Which biaxial strain in the (110) plane gives BaTiO3 (P4mm) a density of 6.333 g/cm³, within 0.010 g/cm³? To find out, we calculate the density with PBEsol in VASP 6.6.1 at several settings. Only the settings -2.4, -1.6, -0.8 and 0 % are open to calculation, and no values in between can be tried.

The first run, at -0.8 %, gives 6.191 g/cm³. So far the value is too low. Physics gives a clear hint here: stretching a crystal usually lowers its density. Following that hint, we move to -2.4 % and obtain 6.337 g/cm³. We have our answer: -2.4 %, giving 6.337 g/cm³. It took two runs to get there. An exact value of 6.333 g/cm³ would lie, by interpolation, at about -2.356 %.